# Basal-plane phonon-limited resistivity at 300 K of crystals that contain rhodium: screening for a target value

Target: basal-plane phonon-limited resistivity at 300 K of 12.12 μΩ cm, within 0.90 μΩ cm, among 12 crystals that contain rhodium. Method PBEsol, program unnamed, one candidate per run.

Values of Drude plasma energy for the candidates are known from earlier calculations and are given in the following table.

```
candidate	structure	Drude plasma energy (eV)
Al3Ni2Rh	P-3m1	6.23
Al4CuRh	I422	6.31
SrRh2P2	I4/mmm	4.36
Ti3Rh2Mo	P4/mmm	3.75
Al2CuRh3	P4/mmm	4.95
CuRh3	P-6m2	6.26
AgRh	P3m1	5.55
NbCo2Rh	P4/mmm	4.84
YRh2Si2	I4/mmm	4.28
RhRu3	P-6m2	7.52
NbPtRh2	P4/mmm	4.86
BaRh2P2	I4/mmm	4.29
```

Previous results show that, for crystals that contain rhodium, the Drude plasma energies and basal-plane phonon-limited resistivities at 300 K mostly move in opposite directions: a higher Drude plasma energy goes with a lower basal-plane phonon-limited resistivity at 300 K. The choice was made accordingly. Starting with Ti3Rh2Mo, a basal-plane phonon-limited resistivity at 300 K of 25.22 μΩ cm is obtained. This is too high, so a crystal with a higher Drude plasma energy is taken next: AgRh, with 5.55 eV. It gives 11.36 μΩ cm. This matches the target within the tolerance, and the search ends with this crystal.